**Finding the share of Ni replaced by Pt at which MnFeNi6 (Fm-3m) reaches a target net spin moment per atom**

Here the share of Ni replaced by Pt is varied until the net spin moment per atom of MnFeNi6 (Fm-3m) comes to 1.18 μB, allowing 0.01 μB either way. Each run is a PBEsol calculation in the unnamed code. Of all the settings one might want, only 0, 33.3, 66.7, 83.3 and 100 % can actually be computed.

Starting at 100 %, the calculation gives 1.08 μB.

The first run used a setting at one end of the range, and its value came out too low. That leaves only the settings on one side, so the next run uses 83.3 %. It gives 1.14 μB.

Fitting a straight line to the last two runs gives roughly 72 %. Taking the nearest available setting, 66.7 %, the result is 1.18 μB.

That is within tolerance of the target, so the search stops here.